Here it is shown how the pressure can be found at which the mean nearest-neighbour distance of NbMoSeS3 (P3m1) equals 2.4463 Å to within 0.0010 Å. Each run is a calculation with PBE+D3(BJ) in GPAW. For this question, the settings at which runs can be carried out are 0, 1.5, 3 and 6 GPa, and no others.

First, the calculation is run at 0 GPa, giving 2.4524 Å. So far the result is too high. It is known that pressure usually brings the atoms closer together. Accordingly, 3 GPa is tried next, and 2.4402 Å is obtained.

A linear estimate from the last two runs puts the target at about 1.5 GPa. Since the nearest setting that can be used is 1.5 GPa, the next run is made there. It gives 2.4461 Å. The difference from the target, 2.4463 Å, is now within the tolerance, so the search can be ended.